For W3MoSe6S2 (Pm), we want the strain along [010] under uniaxial stress at which its minimum direct gap equals 1.59 eV within 0.01 eV. Runs with GLLB-SC in GPAW 26.7.0 settle this. All structures used here had first been relaxed with PBE+D3(BJ). Only the settings -1.5, 0, +1.5 and +3 % were available for the calculations.

Our first run is at 0 %, and it comes out at 1.55 eV. That is too low, and one run does not tell us which way to go, so a second run follows at −1.5 %. It gives 1.51 eV.

From the last two runs, a linear estimate gives about +1.5 %. We take the nearest available setting, +1.5 %, and obtain 1.59 eV. Since the result now agrees with the target within the tolerance, no further runs are needed.

For reference, every run from this section is collected in the following table, in the order it was carried out.

```
strain (%),minimum direct gap (eV)
0,1.55
-1.5,1.51
1.5,1.59
```